**Finding the strain along [111] under uniaxial stress at which MgAl2O4 (spinel) reaches a given volume per atom**

Consider MgAl2O4 (spinel). Calculations with MACE-MPA-0 in MACE are used to find the strain along [111] under uniaxial stress at which its volume per atom equals 9.839 Å³, to within 0.010 Å³. Only the settings -1.2, 0, +1.2 and +2.4 % are open to calculation, so the search proceeds over this list alone.

The first run, at −1.2 %, gives 9.630 Å³. So far the value is too low. Since stretching a crystal usually gives it more volume, the next setting should lie on the side that corrects this, and we therefore try +1.2 %, which gives 9.771 Å³. A linear estimate from the last two points puts the target at roughly +2.4 %, so the next run is at +2.4 %, the nearest setting we can use. It yields 9.845 Å³. At +2.4 % we obtain 9.845 Å³, within the tolerance of the target, and the search is complete after three runs.

The table below lists all the runs described above, in the order in which they were made.

```
strain (%)  volume per atom (Å³)
−1.2                       9.630
1.2                        9.771
2.4                        9.845
```